# A search of crystals that contain tantalum for a given formation energy

Among 12 crystals that contain tantalum, one is to be found whose formation energy equals -1.0001 eV/atom within a tolerance of 0.0400 eV/atom. The candidates are calculated one after another, with r2SCAN+D3(BJ) in GPAW 26.7.0.

Values of mean atomic mass, already available for all candidates, are listed here.

| candidate | mean atomic mass (u) |
|---|---|
| TaPt2SnSe8 (P2/m) | 110.1 |
| TaS2 (P6_3/mmc) | 81.7 |
| YTaP2Cl2 (P-6m2) | 67.1 |
| HfTaTe4 (P2/m) | 145.0 |
| Zr3TaS8 (P2/m) | 59.3 |
| TaWSe4 (P-3m1) | 113.4 |
| TaMo3S8 (Pmm2) | 60.4 |
| TaSbI (P-6m2) | 143.2 |
| Zr2HfTaSe8 (P2/m) | 97.8 |
| TaW3Se8 (Pmm2) | 113.7 |
| TaS2 (R3m) | 81.7 |
| TaTe2 (C2/m) | 145.4 |

Among crystals that contain tantalum, a higher mean atomic mass has mostly been found to go with a higher formation energy. The choice of candidates is guided accordingly.

A first calculation is made for YTaP2Cl2, giving -0.4306 eV/atom. Since the result exceeds the target, the next candidate should have a lower mean atomic mass. Zr3TaS8 is chosen (59.3 u), and -1.7143 eV/atom is obtained. From a linear estimate based on the last two results, the target should be met at a mean atomic mass near 63.6 u. The closest candidate left is TaMo3S8, with 60.4 u, for which -1.1189 eV/atom is obtained. On the basis of the results obtained and the rule used to guide the search, the required crystal is expected to have a mean atomic mass between 60.4 u and 67.1 u. None of the candidates not yet calculated falls within this interval. The closest value found is that of TaMo3S8, -1.1189 eV/atom, and the search is therefore ended after three runs.